## Which pressure gives Ge3SnSe3S (Pm) the mean nearest-neighbour distance we want

I ran rev-vdW-DF2 in VASP to find the pressure at which Ge3SnSe3S (Pm) reaches a mean nearest-neighbour distance of 2.540 Å. The tolerance was 0.001 Å. The settings available to me are 0, 1, 2 and 4 GPa, and nothing in between.

At 0 GPa, the first result is 2.561 Å.
The current value is too high. The relevant fact here is that pressure usually brings the atoms closer together. Following it, the next setting is 2 GPa. That run gives 2.550 Å.
The linear estimate from the last two runs is about 3.8 GPa. I used 4 GPa, the closest setting, and got 2.540 Å.
This hits the target: 4 GPa gives 2.540 Å.